Which of these 8 sheets that contain cadmium has an ionisation energy of 7.1 eV, within 0.1 eV? We calculate the ionisation energy one candidate at a time with PBE+D3(BJ) in the unnamed code. From previous calculations we know the band gap for every candidate. Here they are:

| candidate | form | band gap (eV) |
|---|---|---|
| CaCdBr4 | 3 layers | 3.2 |
| CdCl2 | 4 layers | 3.6 |
| MgCdCl4 | 5 layers | 4.0 |
| ZnCd3Se4 | 3 layers | 1.2 |
| MgCdI4 | 4 layers | 2.3 |
| CdBr2 | turned 180°, Br over a deeper Br | 3.1 |
| CdMoTeO6 | 2 layers | 3.1 |
| CaCdI4 | 4 layers | 2.4 |

For sheets that contain cadmium, past results suggest that a higher ionisation energy usually comes with a larger band gap. We pick candidates with that in mind. The first candidate is MgCdCl4, and it gives 7.9 eV. The result is above the target, so the next pick has a smaller band gap. That is CaCdBr4, with 3.2 eV, and it gives 7.3 eV. That is too high, so we moved to a crystal with a smaller band gap: CdBr2, at 3.1 eV. It gives 7.2 eV. With that, we have found the crystal we wanted, and no further candidates need checking.